## Searching crystals of four elements for a crystal with a wanted maximum zone-centre phonon frequency without LO shift

Using LAMMPS with rigid-ion Morse, we calculate the maximum zone-centre phonon frequency without LO shift of 9 crystals of four elements, one at a time, until one reaches 891.01 cm⁻¹ within 7.00 cm⁻¹. We start from the bulk modulus of the candidates, as found in earlier calculations.

| candidate | structure | bulk modulus (GPa) |
|---|---|---|
| Zr6SiGeO16 | C2 | 246 |
| BaSc2TiO6 | Imm2 | 137 |
| Ba2ZrSnO6 | P4/mmm | 166 |
| ZrSi2SnO8 | I-4m2 | 235 |
| MgZnSn2O6 | Cm | 91 |
| MgSc4ZnO8 | F-43m | 163 |
| Sr2ZrSnO6 | P4/m | 156 |
| BaCaSn2O6 | Fm-3m | 156 |
| CaZrAl2O6 | P4/mmm | 214 |

For crystals of four elements, earlier results suggest that the maximum zone-centre phonon frequency without LO shift is mostly higher where the bulk modulus is higher, and the search follows this trend.

We start with Zr6SiGeO16, which gives 932.33 cm⁻¹.

The result is above the target. Next is CaZrAl2O6, with a lower bulk modulus of 214 GPa, giving 893.16 cm⁻¹.

This is the crystal we were after, which completes the search.